The aim was to find which of 10 films that contain aluminium had a minimum direct gap of 0.706 eV, within 0.030 eV. The minimum direct gap was calculated for one candidate at a time with PBEsol in VASP 6.6.1. The mean nearest-neighbour distance of each candidate was known from earlier calculations and is listed below.

| candidate | crystal structure | film | mean nearest-neighbour distance (Å) |
|---|---|---|---|
| Sc2Al4Ga3N9(010) | – | 14 Å, Sc at the surface | 1.92 |
| Al6SbAs3P2(010) | Cm | 18.1 Å | 2.41 |
| Al4InAs3P2(11-20) | R3m | 6.0 Å | 2.41 |
| GaAlSb2(100) | P-4m2 | 15.2 Å | 2.65 |
| AlGa2As2P(010) | Imm2 | 5.9 Å | 2.39 |
| AlGaSbAs(11-20) | P3m1 | 6.3 Å | 2.50 |
| Al5SbAs3P(010) | Cm | 8.1 Å | 2.43 |
| AlGa2AsP2(010) | Cm | 5.9 Å | 2.36 |
| Sc3AlN4(010) | C2/m | 6.2 Å | 1.98 |
| Sc3Al2N5(010) | Immm | 4.4 Å | 2.08 |

Earlier results for films that contain aluminium showed that those with a larger mean nearest-neighbour distance mostly had a smaller minimum direct gap. This trend guided the choice of candidates.

Candidate 1, Sc3AlN4(010), gave a minimum direct gap of 1.257 eV. Above target, so the search moved to a larger mean nearest-neighbour distance: AlGa2AsP2(010) (2.36 Å) gave 0.686 eV. The match was found here, after two runs.